Among 12 crystals that contain phosphorus, one with a density of 2.811 g/cm³ ± 0.100 g/cm³ is sought. Each candidate is calculated in turn, using rVV10 in VASP.

Candidates, with mean atomic mass as already known:

| candidate | mean atomic mass (u) |
|---|---|
| AlIn3P4 (Cm) | 61.92 |
| AsPTe3 (C2/m) | 97.74 |
| ZnAl2P2I2 (R3m) | 62.16 |
| BPO4 (I-4) | 17.63 |
| CoPS3 (C2) | 37.22 |
| BP (wurtzite) | 20.89 |
| Mg3Sb2As2P2 (Cmm2) | 58.69 |
| GaB2P3 (Imm2) | 30.71 |
| SrPbPI (Pmm2) | 113.17 |
| GaP (P6_3/mmc) | 50.35 |
| InAgPCl (P-6m2) | 72.28 |
| TaNbP2 (Imm2) | 83.95 |

The choice relies on earlier results for crystals that contain phosphorus: where the mean atomic mass is higher, the density is mostly higher.

First candidate: SrPbPI. Its density is 4.242 g/cm³. Above target. TaNbP2, whose mean atomic mass is lower at 83.95 u, gives 8.543 g/cm³. Against the rule of thumb, TaNbP2 lies further from the target. So mean atomic mass does not decide alone. The search goes on. A candidate with a lower mean atomic mass should bring the value down. The next one is BPO4, whose mean atomic mass is 17.63 u, and it gives 2.753 g/cm³. This is the crystal that was sought. The search ends.